**Crystals that contain aluminium screened for a prescribed effective hole mass**

The aim is to identify which of 10 crystals that contain aluminium has an effective hole mass of 1.507 mₑ within 0.060 mₑ. Candidates are calculated one after another with PBEsol in GPAW. The geometries are those obtained from an earlier relaxation with LDA.

The following table lists the band gap of every candidate, as known from earlier calculations.

```
candidate   structure  band gap (eV)
LuAl2GaO6          R3          4.384
ScAl2InAs4       P3m1          0.552
LuAlO3            R32          4.175
Al3In3As5P       P3m1          0.623
AlGa6InAs8      I-42m          0.683
Al3Ga3As5P       P3m1          1.185
Al3SbAsP         Imm2          1.007
AlGaO3            R32          4.327
YScAl2N4         P2/m          0.503
Al3GaSbAs3         Cm          0.850
```

In earlier results for crystals that contain aluminium, the effective hole mass is mostly larger when the band gap is larger. The selection of candidates is based on this.

The first candidate is Al3Ga3As5P, for which an effective hole mass of 0.181 mₑ is obtained.

The last result falls short of the target. A candidate with a larger band gap is therefore calculated: AlGaO3 (4.327 eV), which yields 1.535 mₑ.

This crystal is therefore accepted as the one looked for, and the search is concluded.